ReTeS (P-6m2): density against pressure

Question: at which pressure does the density of ReTeS (P-6m2) reach 10.435 g/cm³, within 0.060 g/cm³? We answer this with PBE+D3(BJ) calculations in VASP. The list of possible settings is fixed: 0, 2, 4, 6 and 8 GPa. Runs at other settings are not possible.

The search begins at 0 GPa, with a result of 9.509 g/cm³. So far the result is too low. From physics, pressure raises the density. The next setting is chosen on the side this points to. 4 GPa gives 10.174 g/cm³. The last two runs suggest, by a straight line, a setting of about 5.6 GPa. The closest we can use is 6 GPa. It gives 10.414 g/cm³. That is close enough to 10.435 g/cm³. We stop after three runs.